The question is which of 9 crystals that contain oxygen has a transverse speed of sound of 1.380 km/s, within 0.080 km/s. The transverse speed of sound is calculated with rVV10 in the unnamed code, one candidate at a time.

The candidates and their volume per atom, as known from earlier calculations, are set out below.

| candidate | structure | volume per atom (Å³) |
|---|---|---|
| V2O5 | P-1 | 13.2 |
| SnO | Pnma | 19.8 |
| ZnWO4 | P2/c | 11.4 |
| BiSbAs2O8 | Pm | 15.1 |
| Nb2O5 | C2/m | 14.4 |
| Cu2C2SN2O | Pm | 16.1 |
| Ag2C2SN2O | Pm | 17.4 |
| Ba2TiRuO6 | P4/mmm | 13.2 |
| La2MnCdO6 | R-3 | 13.3 |

Earlier results for crystals that contain oxygen show that those with a larger volume per atom mostly have a lower transverse speed of sound, and this trend guided the choice.

The search begins with BiSbAs2O8, which gives 2.178 km/s. As the value is above the target, Ag2C2SN2O is chosen next for its larger volume per atom of 17.4 Å³, and it gives 0.988 km/s. Drawing a straight line through the last two points suggests a volume per atom of roughly 16.6 Å³, and Cu2C2SN2O, at 16.1 Å³, is the closest candidate left. Its value is 1.337 km/s. This crystal is therefore the one that was sought, and the search ended there.